### Fe2CoPd (P4/mmm): adjusting biaxial strain in the (001) plane to reach a target maximum zone-centre phonon frequency without LO shift

This search concerns Fe2CoPd (P4/mmm): which biaxial strain in the (001) plane gives a maximum zone-centre phonon frequency without LO shift of 228.65 cm⁻¹, within 3.00 cm⁻¹? Each run is a PBE calculation in the unnamed plane-wave code. Only the settings -4.5, -3, -1.5 and 0 % are available, so the search is limited to these values.

Run one is at −4.5 %. It gives 222.54 cm⁻¹. The value from the first run, made at the extreme setting, is too low. With only one direction left, we take −3 % next. The result is 237.01 cm⁻¹. No setting meets the tolerance. The target 228.65 cm⁻¹ falls between −4.5 % and −3 %, two neighbouring settings, and the closer of the two is −4.5 % at 222.54 cm⁻¹. Interpolating linearly between them gives about −3.9 %.